A density of 4.04 g/cm³, within 0.20 g/cm³, is the target for a search among 13 crystals of space group Cmc2_1. The calculations use PET-OMat-S+D3(BJ) in UPET 0.3.1, one candidate after another.

The table lists the known mean atomic mass of every candidate.

```
candidate  mean atomic mass (u)
MgZrTiO5                     30
GaIn2N3                      57
HgCl2                        90
ScHS2                        28
Zn2CdO3                      49
HgBr2                       120
ZrGeTe4                     112
B3Sb2P                       51
CaMgF4                       23
AlIn2N3                      50
Li2GeO3                      22
Si2N2O                       20
In2Se3                       93
```

Earlier results for crystals of space group Cmc2_1 show that those with a higher mean atomic mass mostly have a higher density. This guides the choice among the candidates.

First comes GaIn2N3. Its density is 6.66 g/cm³. This is too high, so the next candidate has a lower mean atomic mass: Si2N2O, at 20 u. It gives 2.80 g/cm³. Drawing a straight line through the last two results gives a mean atomic mass of about 32 u. MgZrTiO5, with 30 u, lies nearest and yields 4.05 g/cm³. Its result meets the target of 4.04 g/cm³ within the tolerance, and the search among the crystals ends.